The search is for one of 15 crystals that contain nitrogen with a band gap of 1.174 eV, give or take 0.050 eV. Each candidate is calculated in turn with WC in FLEUR MaX-R8.1. For the geometry, an earlier relaxation with PBEsol was used. Each candidate's mean atomic mass is known in advance, as the table shows:

\begin{tabular}{lrr}
\hline
candidate & structure & mean atomic mass (u) \\
\hline
Sc4InN5 & R-3m & 36.5 \\
ZrHfN2 & P3m1 & 74.4 \\
La3InN & Pm-3m & 109.1 \\
ScGaN2 & P4/mmm & 35.7 \\
Sc2GaN3 & Immm & 33.6 \\
YScInN3 & P2/m & 48.5 \\
Sc5GaN6 & C2/m & 31.5 \\
Si5PbN8 & F-43m & 32.8 \\
YSc2GaN4 & Pmmm & 38.1 \\
YGa2N3 & Immm & 45.1 \\
V3GeN & Cmcm & 47.9 \\
ZrSi3GeSnN8 & R3m & 34.2 \\
RuWN & R3m & 99.6 \\
HfN & zinc blende & 96.2 \\
AlBPN & P3m1 & 20.7 \\
\hline
\end{tabular}

Past results for crystals that contain nitrogen point the way, since a higher mean atomic mass in these crystals has mostly come with a smaller band gap. First up is ScGaN2, and its band gap is 0.000 eV. That falls short of the target, which points to a lower mean atomic mass. The choice is AlBPN, with a mean atomic mass of 20.7 u, and it comes out at 1.164 eV. That matches the target of 1.174 eV, so this crystal is the one the search was after.